The question here is at which biaxial strain in the (0001) plane the volume per atom of ZnCd5S6 (R3) reaches 22.95 Å³, within 0.04 Å³. Calculations with PBEsol in VASP answer it. Keep in mind that we can only run the calculations at -3, -2, -1 and 0 %, so the answer has to be one of those settings.

At 0 %, the starting point, the result is 23.77 Å³. The current result is too high, and stretching a crystal usually gives it more volume. Putting those two together, the next setting to try was −1 %. It gave 23.51 Å³. A straight line through the last two runs reaches the target at about −3.2 %. The nearest setting available is −3 %, which gives 22.97 Å³. That is close enough to 22.95 Å³, so no further runs were needed.